Locating the biaxial strain in the (0001) plane at which Li2Fe3TeO8 (P6_3mc) attains a prescribed maximum atomic spin moment

Calculations with PBE in VASP 6.6.1 are used to determine the biaxial strain in the (0001) plane at which Li2Fe3TeO8 (P6_3mc) attains a maximum atomic spin moment of 3.75 μB, to within 0.01 μB. It should be kept in mind that the available settings are restricted to 0, +0.75, +1.5 and +2.25 %, and no calculation can be performed between or beyond them.

A first calculation at +2.25 % yields 3.88 μB. The search began at an end of the available settings, where the result proved too high. With every remaining option on the opposite side, the natural next step was +1.5 %, and it produced 3.84 μB. Taking the last two results as lying on a straight line gives an estimate of about −0.19 % for the target. The closest setting available is 0 %, where the calculation gives 3.75 μB. The result falls within the tolerance of the target, and the search is complete after three runs.